Goal: find the pressure at which the band gap of ZrSnPb2O6 (P4/mmm) reaches 2.23 eV, within 0.01 eV. Calculations with PBEsol in SIESTA are used to answer this. Before these calculations, all crystal structures had been relaxed with r2SCAN. Only 0, 4, 8 and 16 GPa are available as settings for the runs.

A first run is made at 16 GPa and gives 2.41 eV.

With the starting run at the edge of the range and its value too high, all remaining candidates lie on one side. Result for 4 GPa: 2.34 eV.

The value moved toward the target without reaching it. A run further along, at 0 GPa, returns 2.22 eV.

Close enough to 2.23 eV. Done after three runs.

For reference, here are the runs above in the sequence they were carried out.

\begin{tabular}{lr}
\hline
pressure (GPa) & band gap (eV) \\
\hline
16 & 2.41 \\
4 & 2.34 \\
0 & 2.22 \\
\hline
\end{tabular}